### A target elastic constant C13 among crystals that contain silicon

Calculations with PET-OMat-S in UPET 0.3.1 are used, one candidate at a time, to find which of 10 crystals that contain silicon has an elastic constant C13 of 28 GPa to within 5 GPa.

Earlier calculations give the formation energy of each candidate, as listed below.

| candidate | structure | formation energy (eV/atom) |
|---|---|---|
| ZnCuAgSiTe4 | I-4 | -0.1727 |
| TaV5Si2C4 | P-3m1 | -0.5624 |
| NiIr3Si4 | R3 | -0.5483 |
| LiCuSi2B2 | P-3m1 | 0.1501 |
| LaOs3Si2 | P6/mmm | -0.4064 |
| Ag2HgSiTe4 | I-42m | -0.1152 |
| HfSi5SnC5 | P3m1 | 0.1272 |
| Ru3Mo3SiGe2 | P-6 | -0.1288 |
| Zr3Ti3SiGe2 | P-62m | -0.7727 |
| Fe2SiGe | P-6m2 | -0.2351 |

Among crystals that contain silicon, a higher formation energy has mostly gone with a lower elastic constant C13 in earlier results, and the choice of candidates follows this.

With LiCuSi2B2 as the first candidate, the result is 16 GPa.

The result is too low, so the next candidate should have a lower formation energy: HfSi5SnC5, at 0.1272 eV/atom, which gives 28 GPa.

Since the result is close enough to the target of 28 GPa, this is the crystal sought, found after two runs.